Let us find the pressure at which TiNb3N4 (R-3m) reaches a lattice parameter c of 30.221 Å, to within 0.009 Å. We try settings one at a time, calculating each with SIESTA at the AM05 level. Keep in mind that results can be obtained for 0, 1.5, 3 and 6 GPa only, so those are the settings we can check.

As a starting point we take 0 GPa, which gives 30.314 Å. So far the result is too high. Here it helps that pressure usually shortens the lattice parameters. Following that, we move to 1.5 GPa, which gives 30.270 Å. A linear estimate from the last two runs puts the target at roughly 3.2 GPa. The nearest setting we can use is 3 GPa, which gives 30.227 Å. This is within the tolerance, so the search ends here.